**Target formation energy among crystals that contain germanium**

It is to be determined which of 9 crystals that contain germanium reaches a formation energy of −1.91 eV/atom, with a tolerance of 0.08 eV/atom. The calculations are run one candidate at a time in VASP, with PBE+U. The volume per atom of each candidate, known from earlier calculations, is listed in the table below.

| candidate | volume per atom (Å³) |
|---|---|
| Na2NiGeO4 (Pc) | 13.8 |
| EuNi2Ge4 (Fddd) | 20.4 |
| VNi4GeO8 (Imm2) | 10.4 |
| Eu2Zn15Ge2 (R-3m) | 17.4 |
| Gd2Pd3Ge2 (Pmma) | 20.4 |
| BaCo2Ge2O7 (Cmcm) | 15.7 |
| Gd2InGe2 (P4/mbm) | 23.8 |
| Sr3Fe2Ge4O14 (C2) | 13.8 |
| CrAg2GeO5 (P4/nmm) | 13.6 |

Earlier results for crystals that contain germanium show that those with a larger volume per atom mostly have a higher formation energy. This was used to guide the choice of candidates.

A first calculation for Gd2Pd3Ge2 yields −0.77 eV/atom. The result is above the target. Na2NiGeO4, whose volume per atom is smaller (13.8 Å³), is calculated next, and −1.88 eV/atom is obtained. The target of −1.91 eV/atom is met within the tolerance, so this crystal is the one that was looked for.